Crystals that contain silver with a prescribed minimum direct gap

Calculations with HSE06 in VASP 6.6.1, done one candidate at a time, are used to find which of 11 crystals that contain silver has a minimum direct gap of 4.218 eV within 0.100 eV. Below, the volume per atom of each candidate is given as found in earlier calculations.

```
candidate	structure	volume per atom (Å³)
ZnAgAsO4	I-4	15.24
AlAgHg2S4	I-42m	23.64
AlAgSe2	P-4m2	24.73
AlGaAg2S4	I-4	21.51
Ag2HgSiTe3S	Cm	29.81
ScAg2SbS4	P2/m	20.41
Ag2HgSiTe3Se	Cm	30.28
GaAgTe2	I-42d	30.85
AlGa3Ag4Se8	C2	24.99
In2Ag2TeSe3	C2	29.67
ScAgO2	R-3m	13.93
```

Earlier results for crystals that contain silver show that those with a larger volume per atom mostly have a smaller minimum direct gap. This guides the choice among the candidates.

Starting with AlGaAg2S4 gives 2.732 eV. Since the result falls short of the target, ZnAgAsO4 follows, its volume per atom being smaller at 15.24 Å³. The result is 3.385 eV. With the result too low, ScAgO2 is chosen for its smaller volume per atom of 13.93 Å³. It returns 4.187 eV. With this result, the crystal sought has been found, and the search stops after three runs.